**Matching a wanted ionisation energy within films that contain gallium**

We have 16 films that contain gallium and want one whose ionisation energy is 5.69 eV, give or take 0.06 eV. The ionisation energy is calculated with PBE+D3(BJ) in GPAW 26.7.0, one candidate at a time. The crystal structures were relaxed beforehand with PBE.

We already have the band gap for all candidates from earlier work, as follows.

```
candidate            crystal structure                   film  band gap (eV)
Al2Ga2BiSb2P(11-20)                  –  9 Å, P at the surface           0.61
Ga2InSb2P(11-20)                  P3m1                  6.5 Å           0.48
GaBAs2(11-20)                      R3m                 11.2 Å           0.37
Ga2O3(0001)                       R-3c                  9.1 Å           2.63
Al2GaP3(010)                        Cc                  5.8 Å           0.46
Ga2SbP(100)                     Pmn2_1                  4.1 Å           1.64
Ga6As5P(010)                        Cm                 12.1 Å           1.02
AlGaAsN(11-20)                    P3m1                  3.6 Å           2.17
GaBP2(11-20)                      P3m1                  8.8 Å           0.65
Ga2AsP(11-20)                      R3m                  6.0 Å           0.43
GaAlP2(11-20)                     P3m1                  7.8 Å           1.81
Al3GaAs3P(010)                      Cm                 10.0 Å           0.86
GaBi(110)                  zinc blende                  4.6 Å           0.63
AlGa2Sb2As(100)                   Imm2                  8.6 Å           0.52
GaInO3(0001)                       R-3                 19.1 Å           1.53
GaInSbP(11-20)                     R3m                  8.6 Å           0.87
```

Earlier results for films that contain gallium show that those with a larger band gap mostly have a higher ionisation energy. We use this to guide the choice.

Our first calculation, for Ga2AsP(11-20), gives 5.22 eV.

Too low. Going to a larger band gap, we tried Ga6As5P(010) (1.02 eV) and got 4.96 eV.

Contrary to the rule of thumb, Ga6As5P(010) took us further from the target. Clearly the band gap doesn't decide everything, and the search goes on. Since we fell short, the next candidate is GaAlP2(11-20), whose band gap is larger at 1.81 eV. It comes out at 5.72 eV.

This crystal meets the target of 5.69 eV, which completes the search.